Which of 15 crystals that contain zirconium has a minimum direct gap of 4.35 eV, within 0.10 eV? We calculate the minimum direct gap one candidate at a time with revTPSS in VASP. The underlying crystal structures were obtained by relaxation with PBE. Known values of mean atomic mass for all candidates are given below.

```
candidate   structure  mean atomic mass (u)
Ba2ZrSnO6      P4/mmm                  58.1
ZrTiPb2O6        Amm2                  64.9
ZrCdB2O6          R-3                  32.1
ZrAl2PbO6         R32                  44.8
Sr3Zr2HfO9      P-3m1                  51.2
RbZr2InO6       I-42m                  47.9
K2ZrZnSe4       F-43m                  68.8
ZrTiO4           P2_1                  33.8
ZrHf2GeO8        Pmm2                  54.1
ZrO2         fluorite                  41.1
ZrTiSe4        P2_1/m                  75.8
BaSrZrHfO6        I-4                  59.1
ZrTi3O8          C222                  30.2
NaZr2BiO6        P4mm                  51.0
ZrHf2TiO8        Pmm2                  52.0
```

For crystals that contain zirconium, earlier results link a higher mean atomic mass mostly to a smaller minimum direct gap. This guides the selection.

1. The calculation begins with NaZr2BiO6 and yields 2.86 eV.
2. This is too low, so a crystal with a lower mean atomic mass follows: ZrCdB2O6 (32.1 u), giving 4.40 eV.

This crystal fulfils the requirement, and the search is complete after two runs.